For LaP (rock salt), the question was at which strain along [001] under uniaxial stress its density would equal 5.178 g/cm³, to within 0.006 g/cm³. Runs with PBE+D3 in GPAW were made to answer it. The calculations were restricted to the settings -1.5, -0.75, 0, +0.75 and +1.5 %, and no other values were accessible.

At 0 %, the first run gave 5.209 g/cm³. Because stretching a crystal usually lowers its density, and the value obtained so far was too high, the appropriate next setting was +0.75 %. It gave 5.180 g/cm³. This was within the tolerance, and the search ended there.